Lattice parameter a of MgCdSeS (Pmm2) as a function of share of Se replaced by Te

For MgCdSeS (Pmm2), the lattice parameter a is to be brought to 4.239 Å within 0.009 Å by choosing the share of Se replaced by Te. Runs use PBEsol in the unnamed code. The choice is restricted to 0, 25, 50, 75 and 100 %.

The search begins at 0 %, which gives 4.163 Å. The first run used the setting at one end of the range, and its value was too low. Only settings on one side remain, so 50 % is next. It gives 4.244 Å. That meets the target of 4.239 Å within the tolerance, so no further runs are needed. By interpolation, the setting for exactly 4.239 Å is about 46.9 %.